Among 14 crystals of space group R-3m, the aim is to find one with a density of 10.85 g/cm³, within 0.40 g/cm³, by calculating the density with RPBE in SIESTA for one candidate after another. For every candidate the mean atomic mass is already known, as listed below.

```
candidate   mean atomic mass (u)
NiO                         37.3
Si4Sn                       46.2
KBiO2                       70.0
Nb7Co6                      77.2
Al2PN                       24.7
Zn4GaHgOs2                 114.0
KAsO2                       36.5
Nb7Ni6                      77.1
KSbO2                       48.2
MgZn4GaOs2                  92.0
Zn4GaCdOs2                 103.0
Zn4GaAuOs2                 113.6
MgZnO2                      30.4
Ru3Mo2                      99.0
```

Since earlier results for crystals of space group R-3m show a higher mean atomic mass mostly going with a higher density, the candidates are chosen accordingly.

The first candidate is NiO, and its density comes out as 6.49 g/cm³.

That is too low, so a crystal with a higher mean atomic mass comes next: Nb7Co6, whose mean atomic mass is 77.2 u. It gives 8.78 g/cm³.

Taking a straight line through the last two results, a mean atomic mass of about 113.3 u should meet the target. This makes Zn4GaAuOs2, at 113.6 u, the next choice, and it gives 12.49 g/cm³.

On a straight line through the two latest results, the target lies near a mean atomic mass of 97.5 u. Among the remaining candidates, Ru3Mo2 (99.0 u) is closest and yields 11.03 g/cm³.

Since this is within the tolerance of the target value, this crystal is the one that was looked for, found after four runs.